This search goes through 11 crystals of space group P6_3/mmc to find a maximum instantaneous d-shell moment of 2.956 μB, within 0.090 μB. One candidate is calculated at a time, using PBEsol+DMFT in w2dynamics. The structures were relaxed with a different method, PBEsol, before these calculations. The calculations assume a paramagnet at 600 K. For each candidate, the maximum lasting d-shell moment is already known from previous calculations. The table lists these values.

```
candidate,max. lasting moment of a d shell (μB)
Mn3Al,1.4
Fe3Ge,1.3
BaNiSe3,0.1
MnAlPt,3.5
MnPtGe,3.4
Fe3Sn,1.6
CsNbCl3,0.4
CsVCl3,2.9
VCuO2,0.7
Co2Si,0.3
HfNbN2,0.0
```

For crystals of space group P6_3/mmc, earlier results show that the maximum instantaneous d-shell moment is mostly larger where the maximum lasting d-shell moment is larger. This helps in choosing which candidate to try.

1. The first calculation, for HfNbN2, gives 1.577 μB.
2. Too low. The search moves to a larger maximum lasting d-shell moment and takes Fe3Sn (1.6 μB). Its result is 2.248 μB.
3. Joining the last two results by a straight line suggests a maximum lasting d-shell moment of about 3.3 μB. MnPtGe, at 3.4 μB, is the nearest remaining candidate and gives 3.592 μB.
4. By a linear estimate from the last two results, the target lies near a maximum lasting d-shell moment of 2.5 μB. The closest candidate left is CsVCl3 (2.9 μB). It gives 2.999 μB.

This is the crystal the search was aiming for.